# The Debye temperature of crystals of two elements: a screening

We search 9 crystals of two elements for one whose Debye temperature equals 336.9 K within 10.0 K. Each candidate in turn gets a calculation with MACE-MPA-0 in MACE. The table below lists the mean atomic mass of each candidate, which is already known:

```json
[
  {"candidate": "Re3P", "structure": "I-42m", "mean atomic mass (u)": 147.40},
  {"candidate": "CaPb3", "structure": "Cu3Au type", "mean atomic mass (u)": 165.42},
  {"candidate": "Nb2Ni", "structure": "I4/mcm", "mean atomic mass (u)": 81.50},
  {"candidate": "PtS", "structure": "P4_2/mmc", "mean atomic mass (u)": 113.57},
  {"candidate": "Lu2O3", "structure": "P-3m1", "mean atomic mass (u)": 79.59},
  {"candidate": "TaB2", "structure": "I4_1/amd", "mean atomic mass (u)": 67.52},
  {"candidate": "HfO2", "structure": "P2_1/c", "mean atomic mass (u)": 70.16},
  {"candidate": "Zr3N4", "structure": "Fd-3m", "mean atomic mass (u)": 47.10},
  {"candidate": "TiO2", "structure": "Fd-3m", "mean atomic mass (u)": 26.62}
]
```

The choice follows a trend from earlier results for crystals of two elements: those with a higher mean atomic mass mostly have a lower Debye temperature. The search starts with PtS, whose Debye temperature comes out as 208.6 K. The result lies below the target. We therefore turn to Lu2O3, whose mean atomic mass of 79.59 u is lower, and obtain 330.1 K. So the search ends here, with the crystal it looks for.